Here the question is which of 10 crystals of four elements gives a volume per atom of 10.4 Å³. A deviation of 0.6 Å³ is allowed. The volume per atom is calculated candidate by candidate, using PBEsol in GPAW.

For each candidate, the mean atomic mass is known in advance. It is shown below.

```
candidate            mean atomic mass (u)
CaTiCuH6 (F-43m)                       18
Al3Ga2InAs6 (P1)                       65
Nb4Co4SiGe3 (P-43m)                    71
CsLaZr2Se6 (P-6m2)                     93
TiPtIr2Si4 (Pm)                        92
GaFe4Os2Sn (Amm2)                      99
Ge3TeSeS (P3m1)                        76
TaNb3As4P4 (Cm)                        74
LaLuAl2O6 (R32)                        46
Ge3Sn2Te4Se (Cm)                      104
```

Among crystals of four elements, a higher mean atomic mass mostly goes with a larger volume per atom. Earlier results show this. We use it to pick the next candidate.

Nb4Co4SiGe3 is calculated first. The result is 14.8 Å³. The value is too high. The next crystal, LaLuAl2O6, has a lower mean atomic mass: 46 u. It gives 10.5 Å³. That is close enough to 10.4 Å³. So this crystal is the answer. It took two runs.